This search goes through 10 crystals that contain calcium looking for a maximum lasting d-shell moment of 1.04 μB within 0.10 μB. The maximum lasting d-shell moment of each candidate comes from a separate PBEsol+DMFT calculation in w2dynamics. Before these calculations, the crystal structures had been relaxed with r2SCAN. The calculations assume a paramagnet at 600 K. For reference, the candidates and their maximum instantaneous d-shell moments from earlier calculations are:

| candidate | max. instantaneous moment of a d shell (μB) |
|---|---|
| Ca2VO4 (I4/mmm) | 1.572 |
| SrCaRu2O6 (P4/mmm) | 1.777 |
| CaCu2O3 (Pmmn) | 0.930 |
| CaCo2Ge2 (I4/mmm) | 1.392 |
| CaNi4O8 (R-3m) | 1.836 |
| Ca2Cr2O5 (P4/mmm) | 2.986 |
| CaPdS2O (Cmcm) | 0.964 |
| CaNbO3 (R-3c) | 1.496 |
| CaYFe2O5 (P4/mmm) | 4.165 |
| CaFeSbF (P4/nmm) | 3.311 |

Earlier results for crystals that contain calcium show that those with a larger maximum instantaneous d-shell moment mostly have a larger maximum lasting d-shell moment. This guides which candidate to try next. First up is CaCu2O3. The calculation gives a maximum lasting d-shell moment of 0.82 μB. Below target. Going to a larger maximum instantaneous d-shell moment, we calculate CaCo2Ge2 (1.392 μB) and get 0.11 μB. With CaCo2Ge2, the result moved away from the target. The maximum instantaneous d-shell moment is a useful guide here, but not a complete one. We need to go up, so we try CaNi4O8, whose maximum instantaneous d-shell moment of 1.836 μB is larger. The calculation gives 1.77 μB. Going by a straight line through the last two points, the target should sit at a maximum instantaneous d-shell moment of about 1.641 μB. The best match still available is Ca2VO4, with 1.572 μB. Its result is 0.63 μB. Drawing a straight line through the two latest results, we expect the target near a maximum instantaneous d-shell moment of 1.667 μB. The closest remaining candidate is SrCaRu2O6 (1.777 μB), which gives 1.05 μB. The result of 1.05 μB for SrCaRu2O6 is within tolerance, and the search ends here after five runs.